The aim was to identify, among 12 films that contain iron, a crystal whose net spin moment per atom equals 1.69 μB to within 0.06 μB. Calculations at the PBEsol level were run with VASP for one candidate at a time.

The table below gives the density of states near the Fermi level of each candidate, as obtained in earlier calculations.

```
candidate       crystal structure                     film  DOS within 0.2 eV of the Fermi level (states/eV per atom)
FeBiI(100)                 Pmn2_1                    3.7 Å                                                        1.0
Fe2MoB4(001)                    –  12 Å, Fe at the surface                                                        0.5
FePt(11-20)                  R-3m                    6.7 Å                                                        1.0
Fe3Co(110)                 P4/mmm                    4.0 Å                                                        1.0
FeB4(001)                    Pnnm                    7.5 Å                                                        0.3
Fe3CoNiPt(110)               P4mm                    5.6 Å                                                        0.9
MnGaFeBi(100)              Pmn2_1                    6.2 Å                                                        0.7
Fe6SiSn(0001)                   –   8 Å, Si at the surface                                                        0.8
FeCoNiO3(001)                   –  13 Å, Ni at the surface                                                        0.9
MgFeRh2(110)                    –   8 Å, Mg at the surface                                                        0.8
NaFe2Sb2(100)              I4/mmm                    3.5 Å                                                        0.5
Fe4B3(001)                   C2/c                    3.7 Å                                                        0.8
```

The selection is guided by earlier results for films that contain iron, in which a higher density of states near the Fermi level mostly went with a larger net spin moment per atom. A first calculation for NaFe2Sb2(100) gave 1.00 μB. Since the last result was too low, a candidate with a higher density of states near the Fermi level was taken. For MnGaFeBi(100) (0.7 states/eV per atom), 1.34 μB was obtained. The value falls short of the target. Accordingly, Fe6SiSn(0001), whose density of states near the Fermi level is higher at 0.8 states/eV per atom, was calculated next and yielded 1.67 μB. This crystal meets the tolerance and is recorded as the result of the search, which required three runs.